The question here is at which pressure the lattice parameter a of SnSiO4 (Pmmm) reaches 2.9659 Å, within 0.0030 Å. I answered it with PBE+D3(BJ) calculations in CP2K. I should say that runs are possible at 0, 5, 10 and 20 GPa and at nothing in between.

The first run, at 0 GPa, gave 2.9918 Å. Up to now the value is too high. It is known that pressure usually shortens the lattice parameters. Following that, the search moves on to 5 GPa, where the result is 2.9783 Å.

A linear estimate from the last two runs gives about 9.6 GPa. The next run was therefore at 10 GPa, the nearest available setting, with a result of 2.9648 Å. That meets the target within the tolerance, so there was no need to go further. In all, the search used three runs.